For Sr2Al5Ga3 (P2), the volume per atom is to be brought to 20.807 Å³, within 0.020 Å³, by choosing the strain along [001] under uniaxial stress. Calculations with PBEsol in VASP at different settings settle the question. Calculations are available only at -3.6, -2.4, -1.2 and 0 %, so the answer has to be chosen from among these settings.

A first calculation at 0 % yields 21.158 Å³.
As the value we have is too high, we use the fact that stretching a crystal usually gives it more volume to decide where to go next. This points to -2.4 %, for which the calculation gives 20.917 Å³.
A linear estimate based on the last two runs gives about -3.5 %. The nearest possible setting, -3.6 %, yields 20.802 Å³.
With this result inside the tolerance, the search is finished.